## Finding the strain along [001] under uniaxial stress that gives LiF (rock salt) a chosen minimum direct gap

This search uses PBEsol in Quantum ESPRESSO 7.5 to find the strain along [001] under uniaxial stress at which LiF (rock salt) reaches a minimum direct gap of 9.166 eV within 0.006 eV. Keep in mind that the search is limited to the settings -0.8, 0, +0.8 and +1.6 %, because runs can only be carried out at these.

The first run, at +0.8 %, gives 9.090 eV. The value is too low so far. Since one result says nothing about the direction, we try a second setting, +1.6 %, and obtain 9.039 eV.

Since the result moved further from the target, we switch to the other side and run at 0 %, which yields 9.141 eV. We moved in the right direction but stopped short of the target. Going on to −0.8 % gives 9.166 eV. That is close enough to the target of 9.166 eV, and no further runs were needed. In total the search took four runs.